To find which of 8 crystals that contain sulfur reaches an effective hole mass of 0.24 mₑ (within 0.04 mₑ), I calculated candidates one after the other using MGGAC in VASP. For the geometries, I used structures relaxed with HSE06.

The table below collects the minimum direct gap of the candidates from earlier calculations.

```
candidate,minimum direct gap (eV)
Mg5HgSe2S4 (P3m1),2.27
MgSn2SeS2 (I4/mmm),1.14
Ge2Bi2S5 (Cm),1.12
LiAl2AgS4 (I-4),3.95
CdAg2SiSe2S2 (C2),1.75
ScInS2 (P6_3/mmc),1.85
MgGe2SeS2 (I4/mmm),0.87
MgPb2SeS2 (I4/mmm),1.71
```

To choose, I relied on what earlier results show for crystals that contain sulfur: where the minimum direct gap is larger, the effective hole mass is mostly larger too. The first candidate was MgPb2SeS2, and its effective hole mass came out as 0.52 mₑ. With the result too high, MgSn2SeS2 came next because of its smaller minimum direct gap (1.14 eV). It gave 0.23 mₑ. This one fits, and the search ended after two runs.